This search goes through 10 crystals of four elements to find one with a band gap of 2.69 eV, within 0.08 eV. The band gap is calculated with LDA (VWN) in FLEUR MaX-R8.1, one candidate at a time. For the geometry, the structures were taken as relaxed earlier with PBE.

The following table shows the mean atomic mass of each candidate, known in advance.

| candidate | structure | mean atomic mass (u) |
|---|---|---|
| Fe2CoNi4Pd | C2/m | 64.0 |
| BaMgPt6O8 | Pm-3 | 91.3 |
| PbSbAsO6 | P312 | 55.5 |
| AlInCdO4 | Imma | 45.5 |
| TiAlCoMo | F-43m | 57.4 |
| TiNbSiC | P4/mmm | 45.2 |
| Ba2ZrTiO6 | P4/mmm | 51.0 |
| LaZnSbSe | P4/nmm | 101.3 |
| Sr3MgNb2O9 | P-3m1 | 41.1 |
| Al2GaAsP2 | P3m1 | 43.4 |

For crystals of four elements, earlier results show a common pattern: when the mean atomic mass is higher, the band gap is mostly smaller. Let's use that to pick candidates.

To start, we calculate LaZnSbSe and obtain 0.00 eV. This is too low, so a crystal with a lower mean atomic mass is taken next: AlInCdO4, with 45.5 u. It gives 1.29 eV. That falls short, so the next candidate is Al2GaAsP2, with a lower mean atomic mass of 43.4 u. Its result is 1.14 eV. Here Al2GaAsP2 breaks the rule of thumb, since its result lies further from the target. This shows that mean atomic mass is not everything, so we keep searching. Because the result is too low, we choose Sr3MgNb2O9, whose mean atomic mass of 41.1 u is lower. Its result is 2.71 eV. This is the crystal we were looking for, so the search is finished.